## Reaching a wanted density in PtSi4 (Ccce): a scan of the pressure

Using r2SCAN in VASP 6.6.1, we search for the pressure that gives PtSi4 (Ccce) a density of 6.78 g/cm³, within 0.02 g/cm³. The choice is limited to 0, 2.5, 5 and 7.5 GPa, because runs were possible only at these settings.

A first run at 0 GPa results in 6.68 g/cm³. Up to this point the value was too low. It is known that pressure raises the density, so the search moved to 2.5 GPa and obtained 6.79 g/cm³.

The result lies close enough to 6.78 g/cm³ to count as a match, and the search stopped here. If the runs are interpolated, the setting for exactly 6.78 g/cm³ is about 2.27 GPa.